**Matching a target bulk modulus within a set of crystals that contain carbon**

Calculations with PET-OMat-S, performed in UPET 0.3.1 for one candidate at a time, are used to find which of 10 crystals that contain carbon has a bulk modulus of 213 GPa to within 7 GPa. The candidates and their formation energy, as known from earlier calculations, are given in the table below.

```
candidate,formation energy (eV/atom)
ZrHf2CN2 (P-3m1),-1.58
Lu3TlC (Pm-3m),-0.55
Ti7C2N5 (C2/m),-1.55
Mn6Ga2CN (P4/mmm),-0.26
NbAlC2 (R-3m),-0.04
ZrHf2MoC4 (C2/m),-0.73
Si4SnC (Cm),0.42
TaNbVC3 (C2/m),-0.52
HfVSiC (P4/mmm),0.16
ZrTi2CrC4 (C2/m),-0.54
```

For crystals that contain carbon, earlier results indicate that the bulk modulus is mostly lower where the formation energy is higher. This trend is used to choose the next candidate.

The first calculation, for HfVSiC, gives 146 GPa. The value is below the target. A lower formation energy is therefore sought, and TaNbVC3 (-0.52 eV/atom) is calculated next, giving 290 GPa. A linear estimate from the last two results places the target near a formation energy of -0.16 eV/atom. The nearest remaining candidate is Mn6Ga2CN, with -0.26 eV/atom, which yields 157 GPa. The screening stops here without a result. Taken together, the computed values and the selection rule indicate a formation energy between -0.52 eV/atom and -0.26 eV/atom for the wanted crystal, and none of the candidates still untried lies in that range. The value closest to the target of 213 GPa was 157 GPa, obtained for Mn6Ga2CN.